# In search of the right biaxial strain in the (110) plane: the strain normal to the plane of Rh (fcc)

At which biaxial strain in the (110) plane does the strain normal to the plane of Rh (fcc) come to -0.485 %, within 0.100 %? I tried to answer this with PBEsol calculations in Quantum ESPRESSO. I could only run the calculations at -2, -1, +1 and +2 %, so the answer has to come from those settings.

I started at -2 % and got 1.351 %. So far the value was too high. It is well established that a crystal that is stretched in a plane usually gets thinner across it, so the next setting to try was +1 %, and it gave -0.553 %. That is close enough to the target of -0.485 %, so the search ends after two runs.